This section describes a search among 9 crystals of space group P3m1 for a minimum optical phonon frequency of 34.9 cm⁻¹ (tolerance 2.0 cm⁻¹). Candidates were calculated sequentially with PBEsol in VASP 6.6.1. Known values of mean atomic mass for the candidates are collected in the table below.

| candidate | mean atomic mass (u) |
|---|---|
| MgCdTeSe | 85.82 |
| AlIn2As3 | 80.23 |
| MgZn5Se6 | 68.75 |
| AlIn3Bi4 | 150.92 |
| KLaZnH6 | 27.72 |
| Ga3InN4 | 47.50 |
| Mg2HgS3 | 57.56 |
| ZnHg2Te2S | 125.64 |
| Y2GaN3 | 48.26 |

Among crystals of space group P3m1, a higher mean atomic mass has in earlier results mostly gone with a lower minimum optical phonon frequency. The selection of candidates was guided accordingly.

Starting with Y2GaN3, the calculated minimum optical phonon frequency is 48.1 cm⁻¹. Being above the target, this result points to a higher mean atomic mass. Mg2HgS3, with 57.56 u, was therefore calculated next and gives 34.2 cm⁻¹. The target of 34.9 cm⁻¹ is met by Mg2HgS3, at 34.2 cm⁻¹, after two runs in total.